We determine at what share of Cd replaced by Zn the transverse speed of sound of CdTe (zinc blende) comes to 2.1 km/s within a tolerance of 0.1 km/s. The calculations are carried out with LDA in VASP. Within the present set of calculations, the setting can take only the values 0, 25, 50, 75 and 100 %, and values in between are not accessible.

The first run, at 50 %, gives 1.8 km/s.

The first value is below the target, and to learn which direction to take, we perform a second run at 100 %, where the result is 2.1 km/s. That is close enough to the target, so the search stops at this point, having taken two runs.